We look for the share of Ta replaced by V that brings the mean nearest-neighbour distance of TaC (rock salt) to 2.113 Å within 0.008 Å, using PET-MAD-S 1.6 in UPET. The set of possible settings consists of 0, 33.3, 66.7 and 100 % and nothing in between.

We begin with 33.3 %. The result is 2.162 Å. The result lies above the target. To find the direction, we run at 0 %, which yields 2.230 Å.

A straight line through the last two runs reaches the target at about 57 %. The nearest available setting, 66.7 %, gives 2.109 Å. This meets the target: at 66.7 %, the value is 2.109 Å, close enough to 2.113 Å after three runs.